The search seeks, among 11 crystals of four elements, one with an elastic constant C11 of 350 GPa to within 10 GPa, calculating each candidate in turn with MACE-MPA-0 in MACE 0.3.16. For each candidate, the mean nearest-neighbour distance from earlier calculations is as follows.

```
candidate            mean nearest-neighbour distance (Å)
HfSnPb2O6 (P4/mmm)                                  2.23
AlGa7As6N2 (R3m)                                    2.28
AlGaIn2As4 (P-42m)                                  2.55
AlFeNiRu (F-43m)                                    2.55
Cs2Rb2Br2O (I4/mmm)                                 2.98
CoCuIr4O8 (F-43m)                                   2.04
TiAlCuRh (F-43m)                                    2.64
InCoNi2Sb (P3m1)                                    2.49
FeNi2AsO6 (R3)                                      1.92
Li2ZnSnS4 (I-4)                                     2.39
La2ScAlO6 (Fm-3m)                                   2.08
```

Among crystals of four elements, a larger mean nearest-neighbour distance has mostly gone with a lower elastic constant C11 in earlier results. The choice of candidates follows this rule.

AlGaIn2As4 is taken first and gives 76 GPa. Too low, so the search turns to a smaller mean nearest-neighbour distance, choosing FeNi2AsO6 (1.92 Å), which gives 349 GPa. The search ends here, as this crystal fulfils the requirement.